### Screening of crystals that contain tantalum for a target elastic constant C11

This section searches 9 crystals that contain tantalum for an elastic constant C11 of 531 GPa, within 10 GPa. Calculations are done individually with UPET 0.3.1, using PET-OMAD-S.

Values of volume per atom for each candidate, from earlier calculations, are listed below.

```
candidate  structure  volume per atom (Å³)
TaMoN2         P-3m1                10.213
Ta2V2SiC3        R3m                11.230
Ta5VC6         P-3m1                10.585
TaB        rock salt                11.921
Ta2Pt6Si         P-6                15.372
CaMg14Ta       P-6m2                22.448
TaW2CN2        P-6m2                10.344
TaCo2Rh       P4/mmm                12.497
TaNbNi2       P4/mmm                13.852
```

Earlier results show that elastic constants C11 of crystals that contain tantalum mostly fall as their volumes per atom rise. The choice of candidates follows this.

The first candidate is Ta5VC6. Its elastic constant C11 comes out as 510 GPa. Since the value is below the target, TaMoN2 is chosen next for its smaller volume per atom of 10.213 Å³. It yields 531 GPa. This is the required crystal. The search is complete after two runs.